Which of 14 crystals of four elements has an effective hole mass of 0.76 mₑ, within 0.08 mₑ? The effective hole mass is calculated with OFR2 in VASP for one candidate at a time.

The following table reports the band gap of each candidate from earlier calculations.

| candidate | structure | band gap (eV) |
|---|---|---|
| Na2AlGaS4 | I-4 | 3.3 |
| Be2SiGeP4 | I-4 | 0.9 |
| Mg2Zn2CdTe5 | I-4m2 | 1.7 |
| CdPb2SeS2 | P-3m1 | 0.7 |
| Ba2TaAsO6 | Fm-3m | 2.3 |
| Cu2HgSiS4 | I-42m | 0.5 |
| Be2SiGeAs4 | I-4 | 0.7 |
| Hf4PdPt3Ge4 | P-43m | 1.0 |
| HgPb2SeS2 | P-3m1 | 0.3 |
| ScCdPS | R3m | 2.0 |
| RbMg4As2P | P4/mmm | 1.4 |
| HfZn2SiO6 | R3 | 3.6 |
| Zn2SiSnO6 | R3 | 2.1 |
| MgPb2SeS2 | P-3m1 | 0.4 |

Earlier results for crystals of four elements show that those with a larger band gap mostly have a larger effective hole mass. This guides the choice of candidates.

1. Starting with Ba2TaAsO6, the effective hole mass is found to be 0.32 mₑ.
2. The result lies below the target. The search therefore moves to Na2AlGaS4, whose band gap is larger at 3.3 eV, and obtains 0.74 mₑ.

This crystal fulfils the condition, which concludes the search.